The task is to pick out, from 9 crystals that contain sodium, one with a band gap of 2.77 eV within 0.20 eV. The candidates are calculated singly with rev-vdW-DF2 in CP2K. For the geometry, we relied on structures relaxed earlier with r2SCAN.

Each candidate's mean atomic mass is known in advance, and the list is below.

| candidate | mean atomic mass (u) |
|---|---|
| NaScF4 (R-3m) | 24 |
| Na2MoO4 (spinel) | 29 |
| Ba6Na2PN (P-3m1) | 91 |
| Ba3NaN (P6_3/mmc) | 90 |
| Na3BN2 (P2_1/c) | 18 |
| Ba3NaP (P6_3/mmc) | 93 |
| NaBiF4 (R-3m) | 51 |
| NaLiSn4Cl10 (I422) | 54 |
| NaAsF4 (R-3m) | 29 |

Among crystals that contain sodium, a higher mean atomic mass has mostly gone with a smaller band gap in earlier results, so that is our guide here.

1. The first candidate is NaAsF4, and it gives 4.01 eV.
2. Too high. Going to a higher mean atomic mass, we tried NaBiF4 (51 u) and got 4.57 eV.
3. Contrary to the rule of thumb, NaBiF4 took us further from the target. Clearly the mean atomic mass doesn't decide everything, and the search goes on. To bring the value down to the target, we chose a crystal with a higher mean atomic mass, namely Ba3NaN at 90 u. The result is 0.00 eV.
4. The result is below the target, so the next pick has a lower mean atomic mass. That is NaLiSn4Cl10, with 54 u, and it gives 2.75 eV.

This crystal meets the target of 2.77 eV, which completes the search.